# Controlling the lattice parameter c of NbAl3 (I4/mmm) with the share of Al replaced by In

Our aim is a lattice parameter c of 8.617 Å for NbAl3 (I4/mmm), within 0.003 Å, by choosing the share of Al replaced by In. We find the right setting through PET-OMat-S calculations done with UPET 0.3.1. The settings open to us are limited to 0, 2.08, 3.7 and 6.67 %, so only these can be considered.

A first run at 3.7 % gives a value of 8.655 Å.

Since the result is too high and one run does not show which way to move, a second run follows at 0 %. It yields 8.619 Å. That lies close enough to the target of 8.617 Å, and the search is complete after two runs.